**Finding the biaxial strain in the (001) plane that gives RuAs2 (Pnnm) the right maximum zone-centre phonon frequency without LO shift**

To settle which biaxial strain in the (001) plane yields a maximum zone-centre phonon frequency without LO shift of 314.8 cm⁻¹ for RuAs2 (Pnnm), within 1.0 cm⁻¹, a series of PBEsol calculations was run in Quantum ESPRESSO 7.5. Because runs can only be performed at -1, 0, +1 and +2 %, the question comes down to choosing among these settings.

Starting at 0 %, the calculation returns 305.3 cm⁻¹.

Since the value is too low and the direction is not yet known, a second run is made at −1 %. It yields 314.4 cm⁻¹.

With that, the target of 314.8 cm⁻¹ is met within the tolerance, and two runs turned out to be enough.